Finding the share of Ga replaced by In that gives Ga5As3P2 (Imm2) the right volume per atom

The aim here is to find the share of Ga replaced by In at which the volume per atom of Ga5As3P2 (Imm2) reaches 27.69 Å³, within 0.30 Å³. Calculations with PBE+D3(BJ) in CP2K provide the answer. Because runs can only be performed at 0, 40, 60, 80 and 100 %, the question comes down to choosing among these settings.

A first calculation at 60 % yields 25.21 Å³. Too low, then. With just one result there is no telling which way to turn, so the search tries 40 % next and obtains 24.06 Å³. Going that way made things worse, so the search switches sides and lands at 100 %, with a result of 27.60 Å³. This result is close enough to the target of 27.69 Å³, and the search stops.